In this example we want to find the biaxial strain in the (001) plane at which the band gap of RbBr (rock salt) comes to 6.178 eV, within 0.010 eV. We answer this with calculations using PBE0@PBE in GPAW 26.7.0. Before these calculations, the crystal structures had already been relaxed with a different method, PBEsol. Only -1, 0, +1 and +2 % are available as settings for the runs, and any answer must be chosen from among them.

At 0 %, the starting point of the search, the result is 6.256 eV. The value is above the target. Since one run does not show the direction, we try +1 % next and get 6.201 eV. That step helped, though not enough. Going further, to +2 %, we get 6.147 eV. Since +1 % and +2 % are neighbours and the target 6.178 eV lies between their results, there is nothing left to try, and neither result is close enough. The best we can offer is +1 %, with 6.201 eV. A straight line through the two results reaches the target at roughly +1.4 %.